# Adjusting the biaxial strain in the (111) plane to reach a required density of K2Sn2O3 (I2_13)

For K2Sn2O3 (I2_13), the biaxial strain in the (111) plane is sought at which the density comes to 4.25 g/cm³ (within 0.01 g/cm³). Calculations with PBEsol in VASP 6.6.1 were used for this. Runs can only be performed at the following settings: -0.8, 0, +0.8 and +1.6 %.

The initial run was done at 0 % and yields 4.20 g/cm³. The value so far is too low. Since stretching a crystal usually lowers its density, the next run uses -0.8 %, which gives 4.25 g/cm³. With this, the tolerance is satisfied and the search was stopped.